# Search among crystals of three elements for a given maximum zone-centre phonon frequency without LO shift

This search looks for a maximum zone-centre phonon frequency without LO shift of 256.67 cm⁻¹, within 20.00 cm⁻¹, among 14 crystals of three elements. Each candidate is calculated in turn, using PET-OMAD-S in UPET 0.3.1. Earlier calculations give the volume per atom of every candidate. The values are listed below.

| candidate | structure | volume per atom (Å³) |
|---|---|---|
| YCuAs2 | P4/nmm | 18.10 |
| NaSrSb | half-Heusler | 36.00 |
| Al2CuAu | P-3m1 | 16.51 |
| Al3AsP2 | I-4m2 | 21.24 |
| RbCu4S3 | P4/mmm | 17.34 |
| Cu2AgRu | P3m1 | 13.34 |
| NaNbS2 | P6_3/mmc | 17.50 |
| Hf3Ta2N5 | C2/m | 10.98 |
| In2PdPt | C2/m | 17.77 |
| YAlN2 | R-3m | 11.24 |
| Zn5Te3Se2 | C2/m | 21.07 |
| LuCu2Si2 | I4/mmm | 14.82 |
| TaAlO4 | Cmmm | 10.33 |
| NaCaP | P-62m | 22.18 |

The choice follows a trend seen in earlier results for crystals of three elements. When the volume per atom is larger, the maximum zone-centre phonon frequency without LO shift is mostly lower.

Candidate 1 is In2PdPt, with a result of 193.51 cm⁻¹. Below the target, so we move to a smaller volume per atom. Al2CuAu has 16.51 Å³ and gives 268.26 cm⁻¹. This crystal meets the target of 256.67 cm⁻¹. The search ends here.